# Finding the biaxial strain in the (001) plane that gives ZrTiO4 (Cmmm) the required volume per atom

This search finds the biaxial strain in the (001) plane that brings the volume per atom of ZrTiO4 (Cmmm) to 11.709 Å³, with a tolerance of 0.030 Å³. All runs were done with PBE in VASP. Only the settings -2, -1, 0, +1 and +2 % can be used here, so any value in between has to be judged from these runs.

Starting at 0 %, we obtain 11.873 Å³. The current value is too high, and stretching a crystal usually gives it more volume. This points to -2 % as the next setting. The run gives 11.565 Å³. A straight line through the last two runs reaches the target at about -1.1 %. The nearest available setting is -1 %, which gives 11.716 Å³. That result is close enough to the target, and the search ends.